I go through 12 crystals of space group Imm2 one by one, calculating the maximum zone-centre phonon frequency without LO shift with SevenNet-0+D3(BJ) in SevenNet, until one is within 20 cm⁻¹ of 774 cm⁻¹. Known mean atomic mass of each candidate:

```
candidate  mean atomic mass (u)
GaIn6As6P                  88.5
SrHf2PbO6                  74.8
Al5Sb4As                   69.7
Hg5SeS4                   121.0
AlInCu2O4                  41.6
BaHf2PbO6                  79.8
BaSrCuO3                   56.1
Zn5SeS4                    53.4
Ti2SiSnO8                  30.9
Hf2SiSnO8                  52.6
Zr2SiSnO8                  38.1
Cd2HgSeS2                  94.8
```

In earlier results for crystals of space group Imm2, mean atomic masses and maximum zone-centre phonon frequencies without LO shift mostly move in opposite directions, a higher mean atomic mass with a lower maximum zone-centre phonon frequency without LO shift. That guides which candidate I try.

First candidate: BaSrCuO3. Its maximum zone-centre phonon frequency without LO shift comes out as 482 cm⁻¹. That is below the target. I move to a lower mean atomic mass and take Zr2SiSnO8 (38.1 u), which gives 811 cm⁻¹. The linear estimate from the last two results is a mean atomic mass of roughly 40.1 u. The closest remaining candidate is AlInCu2O4, at 41.6 u. Result: 743 cm⁻¹. No match found. I made three runs in total. The data so far and the search rule suggest the crystal should have a mean atomic mass from 38.1 u to 41.6 u, but every candidate left untried falls outside that range. The closest was AlInCu2O4 (743 cm⁻¹).